Searching over the thickness of a film with (11-20) faces for a wanted mean nearest-neighbour distance of MgZnCuO3 (P3m1)

For MgZnCuO3 (P3m1), we want to find the thickness of a film with (11-20) faces at which the mean nearest-neighbour distance comes to 1.8880 Å, within 0.0020 Å. We answer this with calculations using PET-OMat-S in UPET. We cannot choose any setting we like here. The only ones we can run are 4.8, 6.4, 8 and 9.6 Å.

Our first calculation is at 6.4 Å, and the result is 1.8975 Å.

We are too high so far. A single run does not show which way to go, so a second run at 4.8 Å is needed. It gives 1.8890 Å. We have reached 1.8880 Å within the tolerance, and the search ends here.